# The minimum direct gap of ZnGeN2 (R-3m) as a function of biaxial strain in the (0001) plane, with a search for a target value

For ZnGeN2 (R-3m), I want the biaxial strain in the (0001) plane that puts the minimum direct gap at 1.05 eV, within 0.01 eV. The runs use PBE+U in VASP. Only the settings -1, -0.5, 0, +0.5 and +1 % can be calculated here.

The first run, at 0 %, gives 1.09 eV. The result lies above the target, but the direction is not yet clear from one run, so I try +0.5 %. That gives 1.05 eV. It meets the target of 1.05 eV within the tolerance, so I made no further runs.